In this section I look among 10 crystals that contain indium for one whose longitudinal speed of sound is 2.8 km/s, to within 0.1 km/s. Each candidate was calculated in turn with SevenNet-0, using SevenNet.

For each candidate I already have the mean nearest-neighbour distance from previous calculations, which the following table lists.

\begin{tabular}{lrr}
\hline
candidate & structure & mean nearest-neighbour distance (Å) \\
\hline
GaIn4AsP4 & R3m & 2.525 \\
AlGaIn2S6 & Cm & 2.406 \\
BaIn2AuGe & I4mm & 2.911 \\
Mg3In2GeO8 & Cm & 1.971 \\
In8Ni3Ag & P422 & 2.727 \\
ScInO3 & R3c & 2.099 \\
ScAlGaInS6 & R3 & 2.456 \\
AlGaInSb3 & P3m1 & 2.724 \\
AlInCu2O4 & R-3m & 1.919 \\
LiTi2InO6 & R3 & 1.930 \\
\hline
\end{tabular}

Earlier results for crystals that contain indium show that those with a larger mean nearest-neighbour distance mostly have a lower longitudinal speed of sound. I use this to guide the choice of the next candidate.

A first calculation, for AlGaIn2S6, gives 4.5 km/s. Since the value exceeds the target, the next candidate should have a larger mean nearest-neighbour distance. I chose In8Ni3Ag (2.727 Å) and obtained 2.8 km/s. With this, I have found the crystal sought. The search took two runs.